Choice of share of Ti replaced by Hf for a target volume per atom in ZrTi3N4 (C2/m)

We look for the share of Ti replaced by Hf at which ZrTi3N4 (C2/m) has a volume per atom of 11.257 Å³, within 0.070 Å³. The runs use PBE in CP2K 2026.2. The set of settings for which results can be obtained is limited to 0, 33.3, 66.7 and 100 %.

The search begins at 100 %, where the value is 11.666 Å³. The first run lies at a limit of the range, and its result is too high. Only one direction is left. The run at 33.3 % gives 10.750 Å³. A line through the last two points meets the target at about 70 %. The run at 66.7 %, the nearest setting, yields 11.256 Å³. This meets the target 11.257 Å³ within the tolerance. The search ends, having taken three runs.